**Selecting one of the crystals that contain silicon by elastic constant C13**

This section records a search among 12 crystals that contain silicon for one with an elastic constant C13 of 62 GPa, within 3 GPa. Each candidate was calculated in turn with SevenNet-0 in SevenNet. For each candidate, the volume per atom is already known from earlier calculations. I collect these values in the following table.

| candidate | structure | volume per atom (Å³) |
|---|---|---|
| ZrNbSi2O8 | I-4m2 | 11.125 |
| La2FeMoSi2 | P-4m2 | 21.554 |
| BaSiCO | P3m1 | 16.321 |
| NiPdSiGe | Pmm2 | 13.887 |
| MnSiO3 | R-3 | 9.880 |
| Co8Si3Ge5 | R3 | 11.848 |
| Ti2TaSi2 | P4/mbm | 15.374 |
| Si7Ge | P-4m2 | 20.763 |
| ZnCu2SiO4 | P-3m1 | 10.912 |
| Si3GeSnC3 | R3m | 14.088 |
| TiCo2RuSi4 | R-3m | 12.519 |
| La4InSi4Sn | P4/m | 25.468 |

I relied on a trend seen in earlier results for crystals that contain silicon: where the volume per atom is larger, the elastic constant C13 mostly falls.

I started with Ti2TaSi2, which gives 122 GPa. The result lies above the target, so the next candidate was La4InSi4Sn, with a larger volume per atom of 25.468 Å³. Its result is 54 GPa. That is too low, so I turned next to a crystal with a smaller volume per atom: La2FeMoSi2, whose volume per atom is 21.554 Å³. It gives 53 GPa. The rule of thumb failed for La2FeMoSi2, whose result moved away from the target. The volume per atom is not the only factor, so I went on with the search. Since the result is too low, the next candidate has a smaller volume per atom. I chose Si7Ge (20.763 Å³), which gives 63 GPa. This crystal is the one I was looking for.